Sought: the strain along [100] under uniaxial stress that brings the uniaxial stress of NiPtGe2 (Pmc2_1) to -1.252 GPa, within 0.100 GPa. Each run uses PBE in VASP. Only the settings -1, -0.5, +0.5 and +1 % are available for calculation, and no values in between can be run.

The first run, at +1 %, gives 1.236 GPa. It is known that more stretching needs more tensile stress. Because the current value is too high, the next run used -0.5 % and obtained -0.632 GPa.

By a straight line through the last two runs, the target lies at about -1.00 %. Taking the nearest setting, -1 %, the result is -1.247 GPa. That result is within the tolerance, and the search stops after three runs.